Which share of Sb replaced by As gives GaSb (zinc blende) a volume per atom of 30.1 Å³, within 0.3 Å³? We address this with PBE calculations in VASP 6.6.1. Calculations are available only at 0, 25, 50, 75 and 100 %.

The initial setting is 100 %. It yields 23.7 Å³.
A value that is too low results from the first, extreme setting. Only the settings on one side stay in play. 75 % follows and gives 25.3 Å³.
Fitting a straight line to the last two points gives roughly 0 %. The nearest setting we can use is 0 %. It returns 30.0 Å³.
The search is complete after three runs, as this result lies within the tolerance.